The question here is which biaxial strain in the (10-10) plane brings the minimum direct gap of Mg4SiGeO8 (P3m1) to 3.745 eV within 0.010 eV. It is answered with WC calculations in SIESTA 5.4.2. The crystal structures had been relaxed with PBEsol before these calculations. The choice is limited to 0, +0.75, +1.5 and +2.25 %, because runs were possible only at these settings.

The search begins at 0 %, and the result there is 3.901 eV. With the first run at the limit of the range and its value too high, only the settings on the far side were left to try. +0.75 % came next and gave 3.823 eV. A straight line through the last two runs reaches the target at about +1.50 %. The nearest available setting is +1.5 %, which gives 3.742 eV. The difference from the target is within the tolerance, and the search was complete after three runs.